## Searching among crystals of space group I4_1/a for a given volume per atom

One of 11 crystals of space group I4_1/a is wanted whose volume per atom is 23.140 Å³ within 0.300 Å³. The volume per atom comes from SevenNet-0 runs in SevenNet, one crystal per run.

The mean atomic mass of each candidate, known beforehand, is listed below.

```
candidate  mean atomic mass (u)
CeGeO4                    46.12
LaNbO4                    49.30
NaIO4                     35.65
ZrSiO4                    30.55
KIO4                      38.33
Mn2CdO4                   40.90
HfTiO4                    48.39
MgNi2O4                   29.38
WPbO4                     75.84
HfSnO4                    60.20
HfGeSe4                   94.50
```

Among crystals of space group I4_1/a, a higher mean atomic mass has mostly gone with a larger volume per atom in earlier results, and the search uses this.

Starting with KIO4, the volume per atom comes out at 18.680 Å³.

Too low, so next comes a crystal with a higher mean atomic mass: HfSnO4, at 60.20 u. It gives 11.645 Å³.

HfSnO4 gives a result further from the target than its mean atomic mass would suggest. The mean atomic mass is not all that counts, and the search goes on. Since that is too low, HfGeSe4, with a higher mean atomic mass of 94.50 u, is next. Result: 23.173 Å³.

HfGeSe4 meets the target with 23.173 Å³, after three runs.